Searching single layers for a target electron affinity

The search covers 10 single layers and looks for an electron affinity of 4.09 eV ± 0.06 eV. Each candidate gets its own RPBE calculation in GPAW.

From earlier calculations, the candidates have the following band gaps:

| candidate | band gap (eV) |
|---|---|
| WTe2 | 1.007 |
| BAs | 0.793 |
| VTe2 | 0.387 |
| Al2PN | 0.993 |
| MnBi2Se4 | 0.613 |
| ZrSe2 | 0.610 |
| InTe | 1.210 |
| AlN | 2.842 |
| B3P2N | 0.954 |
| SnSe2 | 0.868 |

The choice follows a trend seen in earlier results for single layers. Those with a larger band gap mostly have a smaller electron affinity. The first candidate is SnSe2, with an electron affinity of 5.17 eV. The value is too high. Next comes InTe, with a larger band gap of 1.210 eV, and it gives 4.12 eV. This is the crystal sought. The search takes two runs in all.